We search among 16 crystals that contain indium for a crystal with a maximum zone-centre phonon frequency without LO shift of 800.8 cm⁻¹, within 20.0 cm⁻¹. We calculate the maximum zone-centre phonon frequency without LO shift for one candidate at a time with LDA in CP2K. For each candidate, the mean nearest-neighbour distance is known from earlier calculations, as the following table shows.

```
candidate     structure  mean nearest-neighbour distance (Å)
AlGaIn2Sb4        P-4m2                               2.6845
Al2GaInN4          P3m1                               1.9176
GaInTeSe           P3m1                               2.6119
InAs        zinc blende                               2.6186
GaInS2            P-6m2                               2.4131
GaIn2As3          I-4m2                               2.5370
Ga2InSbAs2         Imm2                               2.4990
Al2InSb3          I-4m2                               2.6712
AlGaInAs3          P3m1                               2.4620
Al2GaInSb4        P-4m2                               2.6591
Y2InN3           I4/mmm                               2.3421
AlIn2AsN2          Imm2                               2.0582
In3BSb4           P-43m                               2.5059
AlInBiAs            R3m                               2.5520
In3Br2Cl          P-6m2                               3.1406
In2Se3             R-3m                               2.6951
```

The choice of candidates follows a trend seen in earlier results for crystals that contain indium. In these, a larger mean nearest-neighbour distance usually comes with a lower maximum zone-centre phonon frequency without LO shift.

For GaIn2As3, the first candidate, the calculation gives 246.6 cm⁻¹. This is too low, so we turn to a crystal with a smaller mean nearest-neighbour distance: Al2GaInN4, with a mean nearest-neighbour distance of 1.9176 Å, gives 801.0 cm⁻¹. The value matches the target of 800.8 cm⁻¹ within the tolerance, so this crystal ends the search after two runs.